For SrS (rock salt), which pressure gives a lattice parameter a of 5.85 Å, within 0.01 Å? I find out by running PBEsol calculations in Quantum ESPRESSO. Runs are available at 0, 2, 4, 6 and 8 GPa and at no other setting.

Starting at 0 GPa, I obtain 5.97 Å. With the value too high, I look at what we know: pressure usually shortens the lattice parameters. This points me to 2 GPa, and that run gives 5.90 Å. According to a linear estimate from the last two runs, about 3.4 GPa should hit the target. The nearest available choice is 4 GPa. It yields 5.84 Å. That is within the tolerance, which ends the search.

Here are all of these runs in one table, in the order I carried them out.

```
pressure (GPa),a (Å)
0,5.97
2,5.90
4,5.84
```